## Matching a required elastic constant C33 within crystals that contain cadmium

Among 12 crystals that contain cadmium, I looked for one with an elastic constant C33 of 201.1 GPa to within 6.0 GPa, running r2SCAN in the unnamed code on one candidate after the other.

The table lists the formation energy for each candidate, as obtained in earlier calculations.

```
candidate          formation energy (eV/atom)
Cd2SeO (P-4m2)                          -0.91
ZrCdO3 (R3c)                            -2.71
MgCd3Se2S2 (P3m1)                       -0.99
MgCdO2 (P3m1)                           -1.97
MgCd5SeS5 (P31m)                        -0.95
ZnCd5SeS5 (P31m)                        -0.83
GaInCdTe4 (I-4)                         -0.49
CdHg2Te2Se (P3m1)                       -0.35
SrCdSi (P-6m2)                          -0.40
CdS (wurtzite)                          -0.83
BeCd2Se2S (I-4m2)                       -0.78
CdHgTeS (P-4m2)                         -0.42
```

Among crystals that contain cadmium, a higher formation energy has mostly gone with a lower elastic constant C33 in earlier results, so the next candidate is chosen accordingly. The search begins with CdHg2Te2Se, which gives 69.3 GPa. The last result lies below the target. Going to a lower formation energy, the choice is MgCdO2 with -1.97 eV/atom, giving 198.0 GPa. The value is acceptably close to 201.1 GPa, which makes this crystal the answer.